**Search of crystals of space group I4/mmm for a wanted maximum zone-centre phonon frequency without LO shift**

For 11 crystals of space group I4/mmm, the aim was to find one with a maximum zone-centre phonon frequency without LO shift of 521 cm⁻¹, within 30 cm⁻¹. The maximum zone-centre phonon frequency without LO shift was obtained one candidate at a time, with LDA in VASP.

Listed below is the volume per atom of each candidate, taken from earlier calculations.

```
candidate      volume per atom (Å³)
Al3W2                        14.952
TiAl3                        15.210
Li2CN2                       11.032
TiAl4Cu                      17.778
YIr2Si2                      15.975
Al3Mo                        14.576
Zr2Cu                        18.220
Zr2Ag                        20.015
LiLaTi4Pb2O12                11.479
Zr2Au                        20.062
BaAl4                        22.514
```

The candidates were chosen with the help of earlier results for crystals of space group I4/mmm, in which a larger volume per atom mostly goes together with a lower maximum zone-centre phonon frequency without LO shift. The first candidate taken was BaAl4, and its maximum zone-centre phonon frequency without LO shift came out as 344 cm⁻¹. Too low a result was obtained, and the next candidate, Zr2Ag, was picked for its smaller volume per atom of 20.015 Å³. Its result is 204 cm⁻¹. For Zr2Ag, the result went the wrong way, which shows that the volume per atom does not decide everything. The search was continued from there. To bring the result up, TiAl4Cu was taken next, as its volume per atom of 17.778 Å³ is smaller. It gave 419 cm⁻¹. A straight line through the last two results puts the target at a volume per atom of about 16.717 Å³. Of the candidates left, YIr2Si2 comes nearest (15.975 Å³), and it gave 509 cm⁻¹. With this value the target of 521 cm⁻¹ is reached within the tolerance, and this crystal was taken as the answer after four runs.